# Locating the pressure at which Ga3AlN4 (Pm) reaches a set lattice parameter b

For Ga3AlN4 (Pm), we look for the pressure at which the lattice parameter b equals 3.0930 Å to within 0.0040 Å. Each run uses PBEsol in VASP 6.6.1. Calculations can be done at 0, 5, 10, 15 and 20 GPa only, which sets the resolution of the answer.

Starting from 0 GPa, the calculation returns 3.1641 Å. So far the result is too high. It is known that pressure usually shortens the lattice parameters. This points to 10 GPa as the next setting, which yields 3.1152 Å.

Drawing a straight line through the last two points gives about 14.5 GPa. The nearest setting we can use, 15 GPa, yields 3.0941 Å. The result is close enough to 3.0930 Å, and no further runs are needed.